Determination of the pressure that yields a prescribed lattice parameter c in SnO2 (rutile)

The aim is a lattice parameter c of 3.2104 Å for SnO2 (rutile), with a tolerance of 0.0008 Å. The required pressure is located by a series of PBEsol calculations in VASP. The settings considered here are restricted to 0, 1.5, 3 and 6 GPa.

The first run, at 0 GPa, yields 3.2165 Å. It is known that pressure usually shortens the lattice parameters. With the current value too high, the calculation was therefore repeated at 1.5 GPa, which yielded 3.2122 Å.

The last step went in the right direction but not far enough, so 3 GPa is tried next. It gives 3.2080 Å. The search therefore ends without a suitable setting. Although 3.2104 Å is bracketed by the results for 1.5 GPa and 3 GPa, neither is close enough. 1.5 GPa comes nearest, giving 3.2122 Å. By linear interpolation, the target would be reached at about 2.1 GPa.